The task is to find the pressure for which the mean nearest-neighbour distance of MgZnO2 (P3m1) equals 1.9600 Å, allowing 0.0010 Å. Runs are done with vdW-DF-cx in SIESTA 5.4.2. Possible settings for the runs: 0, 1.5, 3 and 6 GPa only.

Run 1, at 3 GPa, gives 1.9734 Å.

As the value is too high and pressure usually brings the atoms closer together, the search moves to 6 GPa. This gives 1.9595 Å.

This is close enough to 1.9600 Å, so the search ends here, after two runs.